Target Fermi velocity for SiGeP2 (Cm): a scan over biaxial strain in the (010) plane

This search looks for the biaxial strain in the (010) plane that brings the Fermi velocity of SiGeP2 (Cm) to 12.45 ×10⁵ m/s. A deviation of up to 0.06 ×10⁵ m/s is accepted. All runs use PBEsol in GPAW. Calculations could be carried out at 0, +1.5, +3 and +4.5 % and at no other settings.

The first run, at 0 %, gives 13.12 ×10⁵ m/s.

Since the first setting lies at one end of the range, a result that is too high leaves only one side open. The search moves to +3 %. This run gives 12.41 ×10⁵ m/s.

The result is within the tolerance. No further runs are needed.

By interpolation, the setting for exactly 12.45 ×10⁵ m/s is about +2.83 %.